## Finding the share of Ca replaced by Pb that gives CaSe (rock salt) a target lattice parameter a

For CaSe (rock salt), we search for the share of Ca replaced by Pb that gives a lattice parameter a of 6.0297 Å within 0.0100 Å, using PBEsol in VASP 6.6.1. For this question, the data set offers runs at 0, 25, 50, 75 and 100 % and nowhere else.

We start at 25 % and obtain 5.9438 Å.

Too low, but one run leaves the direction unknown. We therefore run at 0 %, which yields 5.8757 Å.

A straight line through the two latest runs hits the target at roughly 57 %. At 50 %, the nearest available setting, the result is 6.0046 Å.

We keep the direction and extend the step to 100 %, which returns 6.1036 Å.

Since the results at 50 % and 100 % bracket the target, we run at 75 %, which lies in between, and obtain 6.0581 Å.

Between 50 % and 75 % the result passes the target of 6.0297 Å, but both values stay outside the tolerance and no further setting is available. The best result is 6.0046 Å, at 50 %. A straight line through the two results reaches the target at about 62 %.